For GaIn3P4 (Pm), find the share of In replaced by Al that gives a volume per atom of 20.722 Å³, within 0.200 Å³. Method PBEsol, program SIESTA. Runs are possible only at 0, 33.3, 66.7 and 100 %.

First run at 33.3 %: 22.944 Å³. Too high, and the direction is not yet known, so a second run at 100 %: 20.585 Å³. This lies within tolerance. No further runs are needed.